### Finding the right biaxial strain in its plane for a target ionisation energy in SiGeSn2Se8 (single layer)

My question here is simple: what biaxial strain in its plane brings the ionisation energy of SiGeSn2Se8 (single layer) to 6.13 eV, give or take 0.02 eV? To find out, I ran PBE calculations in VASP 6.6.1. I could only run the calculations at 0, +1.2, +2.4 and +4.8 %, so the answer has to come from those settings.

I started at +2.4 % and got 5.96 eV. The value is below the target. With only one point I cannot yet tell the direction, so my second run is at +1.2 %, giving 5.86 eV. A straight line through the last two runs reaches the target at about +4.4 %. The nearest setting available is +4.8 %, and it gives 6.14 eV. That is close enough to the target of 6.13 eV, so the search ends after three runs.